The question considered here is which biaxial strain in the (001) plane brings the strain normal to the plane of PtSn4 (Ccce) to 0.6 %, to within 0.1 %. It is answered by calculations in VASP 6.6.1 with LDA. Runs were possible at -1.5, -0.75, +0.75 and +1.5 % only, and the discussion below is confined to these settings.

The search begins at +1.5 %, where the result is −1.1 %. At +0.75 %, the calculation gives −0.6 %. This setting was selected because the preceding value was too low and because a crystal that is stretched in a plane usually gets thinner across it. A linear estimate based on the last two runs places the target near −1.05 %. The closest setting that can be used is −0.75 %, and there the result is 0.6 %. The deviation from the target is within the tolerance. The search is accordingly complete after three runs.

The table that follows records each run in turn, from the first to the last.

| strain (%) | normal strain (%) |
|---|---|
| 1.5 | −1.1 |
| 0.75 | −0.6 |
| −0.75 | 0.6 |